# Reaching a target mean nearest-neighbour distance in Al2AsP (R3m) through the strain along [0001] under uniaxial stress

To find the strain along [0001] under uniaxial stress at which Al2AsP (R3m) has a mean nearest-neighbour distance of 2.3890 Å (within 0.0005 Å), I ran GFN1-xTB calculations in tblite. Runs are restricted to the following settings: -0.5, 0, +0.5 and +1 %.

A first calculation at 0 % returns 2.3856 Å. So far the value is too low. The next setting follows from the fact that stretching a crystal usually moves its atoms apart, which points to +0.5 %. Its result is 2.3889 Å. That meets the target within the tolerance, and the search ends there.